# How the pressure was adjusted to set the lattice parameter a of RuWO5 (I4mm)

We searched for the pressure at which RuWO5 (I4mm) had a lattice parameter a of 5.2553 Å, allowing a deviation of 0.0010 Å. All runs used PBE in VASP. We restricted ourselves to 0, 1.5, 3 and 6 GPa, because no calculations could be carried out at any other setting.

We started at 0 GPa and got 5.2628 Å. At this point the value was too high. We knew that pressure usually shortens the lattice parameters, so we chose 1.5 GPa as the next setting, on the side that this pointed to. It gave 5.2549 Å. Since this was close enough to the target of 5.2553 Å, no further runs were needed.